The thickness of a film with (11-20) faces is to be found at which ScAlN2 (P3m1) has an electron affinity of 2.169 eV, within 0.002 eV. Calculations are done with PBE in VASP. Only the settings 5, 6.7, 8.3 and 10 Å can be used for runs.

At 10 Å, the first result is 2.091 eV. An extreme setting was used first and produced a result below the target. Only one side of the range is left to search. 8.3 Å gave 2.170 eV. This is close enough to the target. The search was completed in two runs.